Search among crystals that contain boron for a given band gap

Which of 10 crystals that contain boron had a band gap of 7.3 eV, to within 0.1 eV, was determined by calculating one candidate at a time with GLLB-SC in GPAW. Structural relaxation had been carried out earlier with a different method, r2SCAN+rVV10. Each candidate was listed with its mean atomic mass, which was known beforehand.

| candidate | structure | mean atomic mass (u) |
|---|---|---|
| Al3B4N7 | Cm | 15.9 |
| BN | P-6m2 | 12.4 |
| BN | Fmm2 | 12.4 |
| Ga2BN3 | Amm2 | 32.0 |
| Ga5BN6 | P-62m | 37.0 |
| AlB2N3 | Cm | 15.1 |
| AlBN2 | Amm2 | 16.5 |
| BN | P6_3/mmc | 12.4 |
| GaB2N3 | Amm2 | 22.2 |
| B2Se3 | R-3c | 51.7 |

Since earlier results for crystals that contain boron had mostly paired a higher mean atomic mass with a smaller band gap, this relation was used to pick the next candidate.

The first candidate, AlBN2, gave a band gap of 5.6 eV. The value lay below the target. BN (P-6m2), with a lower mean atomic mass of 12.4 u, was calculated next and gave 7.3 eV. This crystal was the one sought, and no further candidates were examined.